### Finding the biaxial strain in the plane normal to [001] that gave Ge (diamond) a set volume per atom

Calculations with LDA in the unnamed plane-wave code were used to find the biaxial strain in the plane normal to [001] that brought the volume per atom of Ge (diamond) to 22.77 Å³, within 0.05 Å³. Settings available for the runs: -3, -2, -1.5, -1, -0.5, 0, +1.5, +2, +2.5 and +3 %. Nothing in between could be run.

A first calculation at 0 % gave 22.21 Å³. Since the value was too low and stretching a crystal usually gives it more volume, the setting was moved to +3 %. That run gave 23.01 Å³. The last two results, joined by a straight line, put the target near +2.10 %. The next run was at +2 %, the closest available, and gave 22.75 Å³. This result was close enough to the target of 22.77 Å³, within the tolerance, and the search was finished.